**Which of the crystals that contain silver has the wanted shear modulus?**

Here we search among 17 crystals that contain silver for one with a shear modulus of 18 GPa, within 1 GPa. Each candidate is calculated in turn with SevenNet-0 in SevenNet.

For each candidate, the volume per atom is available from previous calculations and is listed below.

| candidate | structure | volume per atom (Å³) |
|---|---|---|
| Cu3AgPt | R3m | 14.18 |
| Nb4AgBiO12 | P-1 | 18.70 |
| Cu2AgAu | Pmm2 | 15.25 |
| Co2NiAg | P4mm | 12.51 |
| Ag2CS3 | Cmc2_1 | 20.69 |
| ZnAg2PbS4 | I-42m | 24.34 |
| AgAu2Sn3 | R-3c | 23.86 |
| Al4Ni3Ag | R-3m | 13.88 |
| In4Ni3Cu2Ag2Pd5 | Cm | 15.73 |
| AgRh2Ru | P3m1 | 15.07 |
| CuAgHgSnSe4 | Ama2 | 27.28 |
| MgAg2SiS4 | I-4 | 22.27 |
| NiCu2Ag | P4/mmm | 13.12 |
| SrMnAgAs2 | I-4m2 | 22.82 |
| Cs2AgAuO2 | C2/m | 31.85 |
| Al4NiAgRu2 | R-3m | 13.81 |
| LiAgS | I4/mmm | 23.30 |

Among crystals that contain silver, a larger volume per atom has mostly gone together with a lower shear modulus in earlier results. This helps us decide which candidate to try.

For the first candidate, NiCu2Ag, the calculation gives 34 GPa. That is too high, so next comes a crystal with a larger volume per atom: Nb4AgBiO12, whose volume per atom is 18.70 Å³. It gives 17 GPa. Its value matches the target of 18 GPa within the tolerance, so this is the crystal the search was meant to find.